We used the unnamed code with r2SCAN+D3(BJ)+SOC to work out which strain along [100] under uniaxial stress gave Cu3SbS4 (I-42m) a volume per atom of 19.036 Å³, allowing 0.008 Å³ either way. Only the settings -2, -1, 0, +1 and +2 % are admissible for the calculations.

The first run, at 0 %, gave 19.002 Å³. At this point the value was too low. We knew that stretching a crystal usually gives it more volume, so we moved to +1 %, which gave 19.041 Å³. That fell inside the tolerance, and we were done after two runs.